**Biaxial strain in the (0001) plane as a control of the density in ZrTaCN (R3m)**

The aim is the biaxial strain in the (0001) plane that brings the density of ZrTaCN (R3m) to 10.186 g/cm³ within 0.030 g/cm³. The calculations use PET-OMat-S in UPET. Calculations are available only at 0, +1.5, +3 and +4.5 %.

Starting at 0 %, we obtain 10.534 g/cm³. It is known that stretching a crystal usually lowers its density. As the result was too high, the search moved to +3 % and obtained 10.178 g/cm³. The target of 10.186 g/cm³ is thus met within the tolerance, and the search stops here.